Target: mean nearest-neighbour distance of SrSi6N8 (Imm2) equal to 1.763 Å (tolerance 0.001 Å). Varied: strain along [001] under uniaxial stress. Method: r2SCAN, VASP. Calculations are available only at -4.5, -3, -1.5 and 0 %.

Run 1: 0 %, result 1.776 Å. -1.5 % is chosen next. The value so far is too high, and stretching a crystal usually moves its atoms apart. The run with -1.5 % gives 1.773 Å.

The value moved toward the target but did not reach it, so -3 % is tried next. It gives 1.768 Å. The last two runs, joined by a straight line, give an estimate of -4.5 %. At -4.5 %, the nearest setting available, the result is 1.763 Å. The result matches 1.763 Å within the tolerance. The search ends after four runs.

All runs, in chronological order:

```
strain (%)  mean nearest-neighbour distance (Å)
0                                         1.776
-1.5                                      1.773
-3                                        1.768
-4.5                                      1.763
```